Locating the pressure that sets the density of NbBiO4 (I-4m2)

The aim was to find the pressure that brings the density of NbBiO4 (I-4m2) to 7.04 g/cm³, within 0.03 g/cm³. The calculations used r2SCAN in VASP. The calculations are limited to 0, 5, 10, 15 and 20 GPa.

A first calculation at 0 GPa yielded 6.34 g/cm³.
So far the result is too low. It is known that pressure raises the density. The search therefore moves to 5 GPa. There the value is 6.54 g/cm³.
The last step went the right way but not far enough, so the next run was at 15 GPa, further on. It gave 6.88 g/cm³.
From the last two runs, a linear estimate puts the target at about 19.7 GPa. The run at the nearest setting, 20 GPa, yielded 7.03 g/cm³.
This run, at 20 GPa, gave 7.03 g/cm³ and met the target. In total, the search took four runs.